At which strain along [010] under uniaxial stress does the volume per atom of Cr2AsP (Pmn2_1) reach 13.548 Å³ within 0.008 Å³? Determined by calculations with MACE-MPA-0 in MACE 0.3.16. Of all settings, only 0, +1, +2 and +3 % can be used for runs.

Starting at 0 %, the result is 13.447 Å³.
The result is too low, and stretching a crystal usually gives it more volume. The search therefore continues with +2 %, giving 13.550 Å³.
The search is complete after two runs, as this result lies within tolerance.